This search went through 8 sheets that contain tellurium to find one with an ionisation energy of 4.84 eV, within 0.03 eV, with the ionisation energy obtained for each candidate in turn from vdW-DF-cx calculations in SIESTA 5.4.2. The band gap of each candidate was already known from earlier calculations and is listed below.

| candidate | form | band gap (eV) |
|---|---|---|
| Bi2TeSe2 | turned 180°, Se over Te | 0.79 |
| MnBi2Te4 | 2 layers | 0.71 |
| InTe | single layer | 1.66 |
| GaTe | single layer | 1.58 |
| MoTeSe | 2 layers | 0.67 |
| GeSnSb4Te8 | single layer | 0.63 |
| GeBi2Te4 | 2 layers | 0.68 |
| MoTe2 | 3 layers | 0.84 |

The choice of the next candidate followed earlier results for sheets that contain tellurium, in which a larger band gap was mostly accompanied by a higher ionisation energy.

First, GaTe was calculated, giving an ionisation energy of 5.25 eV. The result was above the target, and we moved to a smaller band gap with MoTe2 (0.84 eV), which gave 4.86 eV. That result matched 4.84 eV within the tolerance, so the search stopped after two runs.